The pressure at which Ge5Se3S2 (C2/m) reaches the wanted volume per atom

The question was at which pressure the volume per atom of Ge5Se3S2 (C2/m) reaches 21.550 Å³, to within 0.020 Å³. I've tried to answer it with MACE-MPA-0 calculations in MACE. The calculations can only be run at 0, 0.5, 1 and 1.5 GPa.

To begin with I did a run at 0 GPa and got 21.719 Å³.
So far the value had come out too high. As pressure lowers the volume per atom, the sensible next step was 1 GPa, and that run gave 21.389 Å³.
Fitting a straight line to the last two runs points to about 0.51 GPa. The run at 0.5 GPa, as close to that as the settings allow, gave 21.552 Å³.
That falls within the tolerance, so no further runs were needed.